### Setting the strain along [100] under uniaxial stress to hit a target transverse strain for Cd6TeSe2S3 (Cm)

To find the strain along [100] under uniaxial stress that gives Cd6TeSe2S3 (Cm) a transverse strain of -0.12 % (within 0.03 %), I ran LAMMPS 22 Jul 2025 with Stillinger-Weber at several settings. We can only run it at -1, -0.5, +0.5 and +1 %.

I began with a run at -0.5 %. It came out at 0.12 %.

We are too high at this point. It is known that a crystal that is stretched in one direction usually shrinks across it. That points to +1 %, which gives -0.25 %.

A straight line through the last two runs reaches the target at about +0.47 %. The nearest available setting is +0.5 %. It gave -0.13 %.

This lies within the tolerance of the target. The search took three runs.

This table sums up the runs above, in order.

<table>
<tr><th>strain (%)</th><th>transverse strain (%)</th></tr>
<tr><td>-0.5</td><td>0.12</td></tr>
<tr><td>1</td><td>-0.25</td></tr>
<tr><td>0.5</td><td>-0.13</td></tr>
</table>